### Locating the biaxial strain in the (0001) plane at which NbWSe4 (P-3m1) attains a given volume per atom

For NbWSe4 (P-3m1), the question is which biaxial strain in the (0001) plane brings the volume per atom to 21.0 Å³, within 0.1 Å³. This is answered by calculations with rev-vdW-DF2 in VASP. Runs are limited to -2.4, -1.6, -0.8 and 0 %, and no intermediate settings are available.

We begin at 0 %, which gives 21.3 Å³. So far the value is too high. It is known that stretching a crystal usually gives it more volume. The search therefore moves to −1.6 %, which gives 20.7 Å³.

A linear estimate from the last two results places the target near −0.80 %. We therefore run at −0.8 %, the closest available setting, and obtain 21.0 Å³. With this, the target of 21.0 Å³ is met within the tolerance, and the search stops here.